This memo sets out a search among 11 crystals that contain oxygen for a Young's modulus of 223 GPa within 7 GPa, calculating one candidate at a time with PBE in VASP.

The formation energy of each candidate is known from earlier calculations and is listed below.

```
candidate                  formation energy (eV/atom)
HfGeO4 (I4_1/a)                                 -2.60
SnPbBi2O6 (R-3)                                 -1.27
Zn2CdO3 (P3m1)                                  -1.25
HfTiPb2O6 (P4/mmm)                              -2.42
Ba2ZrTaO6 (P4/mmm)                              -3.07
Si2GeSnO8 (Pm)                                  -2.02
CaHfO3 (cubic perovskite)                       -3.26
Li2TaNbO6 (P4/m)                                -2.57
NaLiN2O6 (R-3)                                  -0.97
ScNbSi2O8 (I-4m2)                               -2.89
LiNiIO6 (P312)                                  -0.75
```

Among crystals that contain oxygen, a higher formation energy has generally gone with a lower Young's modulus in earlier results, and the search is steered accordingly.

1. We began with NaLiN2O6, which gives 44 GPa.
2. Next comes HfGeO4, chosen for its lower formation energy of -2.60 eV/atom because the last result was too low, and it yields 232 GPa.
3. The straight line through the two latest results meets the target at a formation energy of about -2.52 eV/atom. Among the remaining crystals Li2TaNbO6, with -2.57 eV/atom, is closest, and its result is 243 GPa.
4. Li2TaNbO6 went the wrong way, against the expected trend. Evidently the formation energy does not decide the matter alone. Being too high, this points towards a higher formation energy. The candidate HfTiPb2O6, with a formation energy of -2.42 eV/atom, gives 226 GPa.

That identifies the crystal sought. The search is complete after four runs.